Here the question is which of 9 films with (11-20) faces that contain copper reaches a maximum atomic spin moment of 0.527 μB within 0.100 μB, answered by calculating one candidate at a time with PBEsol in VASP.

Each candidate's mean nearest-neighbour distance has been obtained in earlier calculations. The values are summarised in the following table.

| candidate | crystal structure | film | mean nearest-neighbour distance (Å) |
|---|---|---|---|
| Co3CuPd2(11-20) | – | 8 Å, Cu at the surface | 2.377 |
| CoCu(11-20) | WC type | 9.9 Å | 2.376 |
| CrCuSe2(11-20) | R3m | 3.7 Å | 2.350 |
| CoCuPt(11-20) | P3m1 | 5.3 Å | 2.404 |
| Co2Cu(11-20) | CdI2 type | 3.7 Å | 2.321 |
| CoNiCu(11-20) | P3m1 | 6.2 Å | 2.367 |
| NiCu3(11-20) | R-3m | 3.7 Å | 2.398 |
| CrCuS2(11-20) | R3m | 5.2 Å | 2.232 |
| CoCuSn2(11-20) | P-3m1 | 4.0 Å | 2.492 |

The choice of candidates was guided by earlier results for films with (11-20) faces that contain copper, in which those with a larger mean nearest-neighbour distance mostly show a smaller maximum atomic spin moment. For CrCuS2(11-20), the first candidate, the result is 3.006 μB. As the value is above the target, CoCuPt(11-20) is chosen next for its larger mean nearest-neighbour distance of 2.404 Å, and it gives 1.927 μB. The value lies above the target. The search therefore moves to CoCuSn2(11-20), whose mean nearest-neighbour distance of 2.492 Å is larger, and obtains 0.521 μB. This matches 0.527 μB within the tolerance, and the search ends with this crystal.